Goal: a formation energy of −0.5503 eV/atom, within 0.0700 eV/atom, among 11 crystals of space group I4/mmm that contain tin. Candidates are calculated singly with PBEsol in GPAW.

From earlier calculations, the candidates have the following volumes per atom:

```
candidate      volume per atom (Å³)
Cs2CdSnBr2Cl4                32.251
Cs2SnPbBr4Cl2                37.609
V2Sn                         15.428
Rh2IrSn                      15.069
Ge2Sn                        20.765
Mn3Sn                        13.634
SrSnBi2                      30.209
Au2Sn                        19.481
CoNi2Sn6                     19.467
Cs2BaSnBr2Cl4                39.459
Si2Sn                        18.840
```

Guide for the search: in earlier results for crystals of space group I4/mmm that contain tin, a larger volume per atom mostly came with a lower formation energy.

First comes Si2Sn, whose formation energy is 0.2970 eV/atom. The value exceeds the target. A crystal with a larger volume per atom is next, Cs2CdSnBr2Cl4 with 32.251 Å³, and it gives −1.4753 eV/atom. Below the target: the next choice is Ge2Sn, with a smaller volume per atom of 20.765 Å³, giving 0.1669 eV/atom. This is too high, so the next candidate has a larger volume per atom: SrSnBi2, at 30.209 Å³. It gives −0.4252 eV/atom. The search ends without a match. From the results so far and the rule that guided the search, the wanted crystal should have a volume per atom between 30.209 Å³ and 32.251 Å³. None of the untried candidates falls in that range. The closest result is that of SrSnBi2, with −0.4252 eV/atom.